Setting the mean nearest-neighbour distance of Zr3HfS8 (C222) through the share of S replaced by Se

At which share of S replaced by Se does the mean nearest-neighbour distance of Zr3HfS8 (C222) reach 2.5365 Å, within 0.0060 Å? Answered by GFN1-xTB calculations in tblite. Only 0, 25, 50, 87.5 and 100 % are available as settings.

Run 1, at 87.5 %, gives 2.5874 Å.

The result is too high. To find the direction, a run at 100 % follows: 2.6208 Å.

Wrong way. Going to the other side, at 25 %: 2.5175 Å.

A straight line through the last two runs reaches the target near 39 %. The nearest available setting is 50 %, which gives 2.5339 Å.

That meets the target of 2.5365 Å within tolerance after four runs. Search complete.